Calculations with PBEsol in CP2K are used to search 12 films with (010) faces that contain oxygen for one whose electron affinity comes to 3.73 eV, allowing a deviation of 0.10 eV, with one candidate calculated at a time. The crystal structures used in these calculations had previously been relaxed with PBE.

As a starting point, the table below collects the band gap of each candidate, as obtained in earlier calculations.

| candidate | crystal structure | film | band gap (eV) |
|---|---|---|---|
| MgWO4(010) | P2/c | 17.3 Å | 3.39 |
| ZrTiN2O(010) | Cc | 10.8 Å | 1.51 |
| Ta2O5(010) | Cmmm | 6.6 Å | 1.81 |
| AlInO3(010) | Cc | 12.3 Å | 1.98 |
| SiGeO4(010) | Cc | 8.9 Å | 1.26 |
| HfGeO4(010) | Cmmm | 10.0 Å | 0.67 |
| SnSiO4(010) | Cmmm | 13.0 Å | 1.39 |
| Zr3HfO8(010) | Immm | 6.9 Å | 3.76 |
| HfTiO4(010) | Pc | 15.0 Å | 2.86 |
| HfSnO4(010) | Cmmm | 6.9 Å | 2.37 |
| SiO2(010) | Cc | 4.4 Å | 5.98 |
| MgSn2O3(010) | P2_1/m | 6.0 Å | 1.45 |

Previous results for films with (010) faces that contain oxygen suggest an opposing trend: where the band gap is larger, the electron affinity is mostly smaller, and the search draws on this.

Starting with HfGeO4(010), the calculation gives an electron affinity of 6.41 eV. Because the value exceeds the target, Zr3HfO8(010) is tried next, since its band gap of 3.76 eV is larger. It returns 3.65 eV. With this result, the crystal in question is identified as the one that was sought, after two runs in total.